Among 14 crystals of four elements, find one with an elastic constant C12 of 30 GPa to within 5 GPa. Each candidate needs its own PET-OMat-S calculation in UPET 0.3.1. Each candidate's volume per atom is already known from earlier work. Here they are.

| candidate | structure | volume per atom (Å³) |
|---|---|---|
| BaZrAl2O6 | P4/mmm | 10.784 |
| La2MnFeO6 | Fm-3m | 12.108 |
| Al3FeNi3Cu | P4mm | 11.715 |
| CuAgPtSn | F-43m | 16.793 |
| AlNi2PtIr4 | R-3m | 13.697 |
| InAgSeS | R-3m | 21.647 |
| AlIn3BiAs3 | R3m | 30.409 |
| Zn3Hg5SeS7 | P3m1 | 24.770 |
| Sc2AlIn2N5 | R3m | 11.517 |
| Hf3V2CN4 | R-3m | 10.676 |
| LiAgB2C2 | P-3m1 | 8.879 |
| GaIn2SbAs2 | I-4m2 | 29.791 |
| Y2MgAu2Sn | P3m1 | 23.908 |
| MnZnCd2O4 | P3m1 | 15.148 |

Earlier work on crystals of four elements helps here. In those crystals, the elastic constant C12 mostly falls as the volume per atom rises. So we pick candidates accordingly.

Start with AlNi2PtIr4. The calculated elastic constant C12 is 220 GPa.

A larger volume per atom should bring the value down. So we try AlIn3BiAs3, at 30.409 Å³. The result is 29 GPa.

The search ends here. This crystal is the one.